For HfN (rock salt), the biaxial strain in the (110) plane is varied until the Fermi velocity comes to 11.09 ×10⁵ m/s within 0.01 ×10⁵ m/s. Runs use VASP 6.6.1 with PBEsol. Runs are possible only at -3.6, -2.4, -1.2 and 0 %.

At 0 %, the first calculation gives 11.06 ×10⁵ m/s. Result of the first run, at the edge of the range: too low. The search therefore moves to the only side left and runs −1.2 %, obtaining 11.09 ×10⁵ m/s. The tolerance is met, which completes the search after two runs.